## Search for the thickness of a film with (001) faces at which Ag2SO4 (Fddd) reaches a target band gap

The target is a band gap of 1.870 eV for Ag2SO4 (Fddd), with an accepted deviation of 0.020 eV. The required thickness of a film with (001) faces is found from a series of LAK calculations in VASP 6.6.1. Prior to these calculations, all structures were relaxed with PBE. Runs are possible at the following settings only: 6.1, 9.2, 12.3 and 15.3 Å.

A first calculation at 15.3 Å yields 1.667 eV.

Because the first run was placed at the end of the available range and its value was too low, the search is restricted to the settings on one side. The next run uses 9.2 Å, and 1.873 eV is obtained. With this result inside the tolerance, the search is complete after two runs.